The aim of this part of the work was to locate the strain along [1-100] under uniaxial stress for which the density of GaN (wurtzite) equals 6.12 g/cm³ within a tolerance of 0.01 g/cm³. The calculations were carried out with Stillinger-Weber in LAMMPS 22 Jul 2025. Since runs are possible only at -2.4, -1.2, 0, +1.2 and +2.4 %, the answer is restricted to these values.

An initial calculation at 0 % yields 6.05 g/cm³. It is known that stretching a crystal usually lowers its density. As the current result was too low, this pointed to -1.2 % as the next setting, and the run there gave 6.09 g/cm³. From a linear estimate through the previous two runs, the target should lie at about -2.1 %. The closest setting that can be used is -2.4 %, and it gives 6.12 g/cm³. This is close enough to the target of 6.12 g/cm³ to fall within the tolerance, which ended the search.